We want to find the share of Ge replaced by Zr at which the mean nearest-neighbour distance of Si3Ge3N8 (R-3m) comes to 1.973 Å, to within 0.004 Å, using PBEsol calculations in GPAW. The calculations can be done at 0, 33.3, 66.7 and 100 % and at no other settings.

The first run, at 33.3 %, gives 1.909 Å. This is too low. A single run says nothing about which way the value moves, so we tried 0 % as well and got 1.892 Å. The value moved the wrong way, so the next setting is 66.7 %, on the other side, with a result of 1.951 Å. Drawing a straight line through the last two results puts the target at roughly 92 %. The next run was therefore at 100 %, the nearest available setting, and gives 1.972 Å. That meets the target of 1.973 Å within the tolerance, which ends the search after four runs.